This part of the data set looks for a crystal among 8 crystals of space group P4/mbm whose volume per atom is 17.4 Å³, to within 0.5 Å³. Candidates are calculated one after the other with SevenNet-l3i5 in SevenNet. The following table lists the candidates together with their mean atomic masses, which were available beforehand.

```
candidate  mean atomic mass (u)
Sc2Ni2Sn                     65
Zr2InCo2                     83
K3SiBr7                      64
Ge2Sn3                      100
SrTiO3                       37
Sr2ZrSnO6                    48
Cr3B2                        36
SrNbO3                       46
```

The choice of candidates followed a trend seen in earlier results for crystals of space group P4/mbm, where a higher mean atomic mass mostly comes with a larger volume per atom.

For Ge2Sn3, the first crystal tried, the result is 24.6 Å³. That result is too high, so the next candidate is a crystal with a lower mean atomic mass: Zr2InCo2, whose mean atomic mass is 83 u. It gives 17.3 Å³. With this the search ended, since this crystal meets the target of 17.4 Å³, after two runs in total.